At which share of Ba replaced by Sr does the density of BaSnO3 (cubic perovskite) come to 6.6 g/cm³, within 0.1 g/cm³? This question is addressed by PBE calculations performed with GPAW. Runs are available exclusively at 0, 33.3, 66.7 and 100 %, and no intermediate settings were examined.

The first calculation, at 100 %, gives 6.1 g/cm³. Because the first run, performed at the limiting setting, fell short of the target, the search is confined to one side, and 66.7 % is evaluated next, yielding 6.4 g/cm³. From a linear estimate through the last two points, the target should lie at roughly 45 %. At 33.3 %, the closest available setting, we obtain 6.7 g/cm³. This value meets the target within the tolerance, and no further calculations are required.

For reference, the complete set of runs is given below in order of execution.

| share replaced (%) | density (g/cm³) |
|---|---|
| 100 | 6.1 |
| 66.7 | 6.4 |
| 33.3 | 6.7 |